We look for the pressure that gives AlNiCu2 (F-43m) a mean nearest-neighbour distance of 2.4632 Å, within 0.0010 Å. Each run is a PET-MAD-S 1.6 calculation in UPET. Runs were possible at a fixed set of settings only. These were 0, 1.5, 3 and 6 GPa.

At 0 GPa, the calculation gives 2.4714 Å. The search tries 1.5 GPa next and gets 2.4634 Å. The reason for this choice is simple. The value was too high, and pressure usually brings the atoms closer together. That meets the target of 2.4632 Å, so the search is over.